Screening single layers that contain sulfur by electron affinity

We searched 12 single layers that contain sulfur for an electron affinity of 3.26 eV within 0.08 eV, running PBEsol in VASP on one candidate at a time.

The band gap of each candidate was known from earlier calculations:

```
candidate  band gap (eV)
HfSnS4               0.2
InSiTeS2             1.5
GeSn2S3              1.3
NbS2Br2              1.6
Hf4SeS7              0.9
PbSO4                3.9
In2Ge2S5             0.6
MnGeP2S6             0.8
Al4Se3S              2.0
Cu2MoS4              1.2
In3Te2S              1.7
Ge2Sb2S5             0.5
```

For single layers that contain sulfur, a larger band gap had mostly come with a smaller electron affinity in earlier results, so the search followed that trend.

For the first candidate, MnGeP2S6, the electron affinity came out as 4.59 eV.

The result was above the target, so Al4Se3S came next, at a larger band gap of 2.0 eV. It gave 4.00 eV.

A straight line through the last two results put the target at a band gap of about 3.5 eV. Of those left, PbSO4 came nearest, at 3.9 eV, and gave 3.25 eV.

That matched the target of 3.26 eV, so the search stopped after three runs.